### A target change in volume per atom among lutetium-doped crystals

Among 12 lutetium-doped crystals, the aim is to find one whose change in volume per atom equals −0.67 % to within 0.10 %. Candidates are calculated one after another with PBEsol in VASP. The distance to the site's neighbours of the candidates, as obtained in earlier calculations, is summarised in the following table.

```
candidate   crystal structure                      defect  mean distance to neighbours (Å)
BaSrBi6                P4/mmm  Lu-doped, cell of 32 atoms                             3.43
YNbO4                    P2/c  Lu-doped, cell of 24 atoms                             2.30
Sr2NiTeO6                I4/m  Lu-doped, cell of 30 atoms                             2.49
La3Al              Cu3Au type  Lu-doped, cell of 32 atoms                             3.40
La2YAlO6                  R-3  Lu-doped, cell of 40 atoms                             2.18
CaMgZn4As4               P2/m  Lu-doped, cell of 40 atoms                             2.87
YTaBe2Si2               P-3m1  Lu-doped, cell of 24 atoms                             2.93
Au5Sn                     R32  Lu-doped, cell of 24 atoms                             2.97
ZrO2                 P4_2/nmc  Lu-doped, cell of 24 atoms                             2.23
IrO2                 P4_2/mnm  Lu-doped, cell of 24 atoms                             2.12
TaSi4C5                  P3m1  Lu-doped, cell of 40 atoms                             2.18
Sc2Si2O7                 C2/m  Lu-doped, cell of 33 atoms                             2.23
```

For lutetium-doped crystals, earlier results indicate that the distance to the site's neighbours and the change in volume per atom mostly move in opposite directions: a larger distance to the site's neighbours tends to accompany a smaller value of change in volume per atom. The choice of candidates follows this. The first candidate is Lu-doped Sc2Si2O7, with a change in volume per atom of 1.29 %. The result lies above the target. The search therefore moves to Lu-doped YTaBe2Si2, whose distance to the site's neighbours is larger at 2.93 Å, and obtains −0.79 %. A straight line through the previous two results reaches the target at a distance to the site's neighbours of about 2.89 Å. Calculating Lu-doped CaMgZn4As4, the closest remaining candidate at 2.87 Å, gives −0.58 %. This crystal fulfils the condition, which concludes the search.